### Finding the biaxial strain in the (0001) plane that gives MoN (WC type) a chosen Fermi velocity

Our target is a Fermi velocity of 6.249 ×10⁵ m/s for MoN (WC type), within 0.020 ×10⁵ m/s. We vary the biaxial strain in the (0001) plane and calculate each setting with LDA in SIESTA 5.4.2. We restrict the search to 0, +0.8, +1.6 and +2.4 %, since these are the only settings at which a run is possible.

Our first setting is 0 %. It gives 6.467 ×10⁵ m/s. Our first choice is the setting at one end of the range, and the result is too high. Only one side is left to search. We continue with +1.6 %, which gives 6.262 ×10⁵ m/s. That value lies close enough to the target, 6.249 ×10⁵ m/s, and we stop after two runs.